Which of the crystals of three elements has the required effective hole mass

This search goes through 9 crystals of three elements one at a time, calculating the effective hole mass with PBE in CP2K, until one reaches 0.21 mₑ within 0.04 mₑ. The crystal structures had been relaxed beforehand with PBEsol.

The minimum direct gap of each candidate is already known from earlier calculations:

<table>
<tr><th>candidate</th><th>structure</th><th>minimum direct gap (eV)</th></tr>
<tr><td>Ga5As4P</td><td>R3m</td><td>0.630</td></tr>
<tr><td>Zr4HfO10</td><td>R-3m</td><td>3.904</td></tr>
<tr><td>Ga3InP4</td><td>R3m</td><td>1.053</td></tr>
<tr><td>Al3InP4</td><td>P-43m</td><td>1.803</td></tr>
<tr><td>Zn5Te3Se2</td><td>R3m</td><td>0.612</td></tr>
<tr><td>Ga3AlAs4</td><td>Cm</td><td>0.676</td></tr>
<tr><td>LaSc3O6</td><td>P3m1</td><td>3.579</td></tr>
<tr><td>ScTaO4</td><td>P-4m2</td><td>2.982</td></tr>
<tr><td>HfSnN2</td><td>Ima2</td><td>1.681</td></tr>
</table>

Earlier results for crystals of three elements suggest that the effective hole mass is mostly larger where the minimum direct gap is larger, and the search uses this as a guide. The first candidate is LaSc3O6, with an effective hole mass of 1.43 mₑ. The value is too high, so the next candidate, Zn5Te3Se2, has a smaller minimum direct gap (0.612 eV). It yields 0.21 mₑ. At 0.21 mₑ, Zn5Te3Se2 meets the target, and the search needed two runs.